The task is to find which of 13 crystals of space group C222 comes to a density of 7.0 g/cm³, allowing 0.2 g/cm³. The candidates are calculated with PET-OMat-S in UPET 0.3.1, one at a time.

The following table gives the mean atomic mass of all candidates, which is known beforehand.

| candidate | mean atomic mass (u) |
|---|---|
| Ba2YTaF12 | 48 |
| Cr2MoSn6 | 101 |
| ZrTiNb2Si8 | 46 |
| ZrTi3O8 | 30 |
| ZrGe2O6 | 37 |
| Cd3Te2Se | 112 |
| Ta2NbGe6 | 99 |
| HfTi3O8 | 38 |
| AuSn8Sb | 127 |
| ZrTiSi3Ge | 49 |
| HfTa2VO8 | 60 |
| TiAl8Ag3 | 49 |
| AuSn2Sb2 | 136 |

Earlier results for crystals of space group C222 show that those with a higher mean atomic mass mostly also have a higher density. This was used to guide the choice of candidates.

For the first candidate, ZrGe2O6, the calculated density is 3.1 g/cm³. This is too low, so the next candidate has a higher mean atomic mass: Cd3Te2Se, with 112 u. It gives 6.1 g/cm³. A linear estimate points to a mean atomic mass of about 134 u. Among the remaining crystals, AuSn2Sb2 is closest (136 u). For it, 8.4 g/cm³ is found. The last two results give a straight line. The target lies at a mean atomic mass of about 121 u. Of the candidates left, AuSn8Sb is closest (127 u). It gives 7.5 g/cm³. Taking the results so far together with the rule that guided the search, the crystal we were looking for should have a mean atomic mass between 112 u and 127 u. None of the remaining candidates falls in that range, so the search ends here without a match. The closest result was that of AuSn8Sb, at 7.5 g/cm³.